## Screening crystals of two elements for a target effective electron mass

Which of 11 crystals of two elements has an effective electron mass of 0.395 mₑ, within 0.020 mₑ? The effective electron mass is calculated for one candidate at a time with WC in FLEUR MaX-R8.1. The crystal structures were relaxed with PBEsol before these calculations.

Earlier calculations give the following values of band gap for the candidates.

```
candidate    structure  band gap (eV)
CsH          CsCl type           2.57
BP            wurtzite           0.86
CdS        zinc blende           0.98
GaN        zinc blende           1.69
BeS           wurtzite           3.46
GaAs       zinc blende           0.35
RuP2              Pnnm           0.48
MgS          rock salt           2.77
CsAu         CsCl type           0.83
LiF          rock salt           9.06
HfO2            rutile           3.94
```

Earlier results for crystals of two elements show that those with a larger band gap mostly also have a larger effective electron mass. This guides the choice of candidates. A first calculation, for GaN, yields an effective electron mass of 0.155 mₑ. Since the result is too low, the next candidate has a larger band gap. HfO2, with 3.94 eV, gives 0.714 mₑ. Next is CsH, with a band gap of 2.57 eV, closest among the remaining candidates to the estimate of 2.66 eV from a straight line through the last two results. It gives 0.383 mₑ. This is the crystal that was looked for, and the search ends here.